## Matching a wanted elastic constant C12 among crystals that contain lead

To find an elastic constant C12 of 26.11 GPa, within 3.00 GPa, among 10 crystals that contain lead, we calculate the elastic constant C12 of single candidates in turn, with SevenNet-l3i5 in SevenNet.

Earlier calculations give the following values of mean nearest-neighbour distance for the candidates.

```
candidate	mean nearest-neighbour distance (Å)
BaZr2PbO6 (P4/mmm)	2.29
HfAl2PbO6 (P-3m1)	1.94
Ti2SnPb3O9 (P4mm)	2.04
RbPbBr3 (cubic perovskite)	3.24
Li4In2SnPb (R-3m)	2.95
Sc2SnPbO6 (R-3)	2.12
PtPb2 (P31m)	2.85
Zr3Cu3AuPb2 (P-62m)	2.67
Na2InPb (F-43m)	3.32
Li2PbTeO6 (R3)	1.99
```

We let earlier results for crystals that contain lead guide the choice. In those, a larger mean nearest-neighbour distance mostly came with a lower elastic constant C12.

1. Our first candidate, Ti2SnPb3O9, has an elastic constant C12 of 85.36 GPa.
2. Too high, then, and so the next candidate should have a larger mean nearest-neighbour distance. We take Li4In2SnPb (2.95 Å) and find 23.71 GPa.

That is close enough to the target of 26.11 GPa, so this crystal is our answer.